Sought is a crystal among 12 crystals of space group Cmcm whose effective hole mass is 0.319 mₑ (within 0.060 mₑ). Candidates are calculated one after the other with PBEsol, using the unnamed code. For reference, minimum direct gap is listed below for all candidates, taken from calculations made earlier.

<table>
<tr><th>candidate</th><th>minimum direct gap (eV)</th></tr>
<tr><td>SrZnTeO</td><td>0.58</td></tr>
<tr><td>Y2TlCuS4</td><td>1.09</td></tr>
<tr><td>NaY2CuS4</td><td>0.95</td></tr>
<tr><td>Li2CrO4</td><td>2.47</td></tr>
<tr><td>CsAg2I3</td><td>2.22</td></tr>
<tr><td>BaPIO2</td><td>1.98</td></tr>
<tr><td>RbY2CuS4</td><td>1.04</td></tr>
<tr><td>BiPO4</td><td>4.07</td></tr>
<tr><td>TlAg2I3</td><td>2.02</td></tr>
<tr><td>SrBiIO2</td><td>3.23</td></tr>
<tr><td>BaCdSO</td><td>1.63</td></tr>
<tr><td>Si</td><td>0.49</td></tr>
</table>

For crystals of space group Cmcm, earlier results indicate that the effective hole mass is mostly larger when the minimum direct gap is larger. This trend was applied when selecting candidates.

The search is started with TlAg2I3. Its effective hole mass is found to be 0.767 mₑ.

Since the value is too high, a smaller minimum direct gap is looked for. BaCdSO (1.63 eV) is chosen and gives 0.620 mₑ.

Following a straight line through the last two results, a minimum direct gap of about 0.83 eV should fit. NaY2CuS4, with 0.95 eV, is the nearest remaining and gives 0.640 mₑ.

Against the rule of thumb, NaY2CuS4 led further from the target, which shows that more than the minimum direct gap matters. The search is continued nonetheless. With the result above the target, Si is calculated next, as its minimum direct gap of 0.49 eV is smaller. This yields 0.296 mₑ.

With this, the sought crystal is found, and no further candidates were calculated.